We ask what biaxial strain in the (001) plane brings the density of CoRu (Pm) to 10.73 g/cm³, allowing a deviation of 0.02 g/cm³. The answer is sought through calculations with SevenNet-l3i5 in SevenNet. The calculations, however, can be carried out only at the settings -0.75, 0, +0.75 and +1.5 %, and the answer must therefore be sought among these values.

At +1.5 %, the starting point, the result is 10.52 g/cm³.

It is known that stretching a crystal usually lowers its density. With the current value too low, this fixes the side on which the search must continue, and the run with 0 % returned 10.73 g/cm³. With this value inside the tolerance, the search comes to an end.